Question: at which share of Zn replaced by Cd does the band gap of Zn3WN4 (Pmn2_1) reach 1.530 eV, within 0.070 eV? We answer this with LDA calculations in SIESTA 5.4.2. All calculations start from structures relaxed with r2SCAN. Runs are only possible at 0, 16.7, 66.7, 83.3 and 100 %.

We start at 0 %. The result is 2.686 eV. The opening run used one end of the settings. Its value is above what we want. Only the settings on one side can help now. With 66.7 %, the result is 1.538 eV. This value is close enough to the target of 1.530 eV. The search took two runs.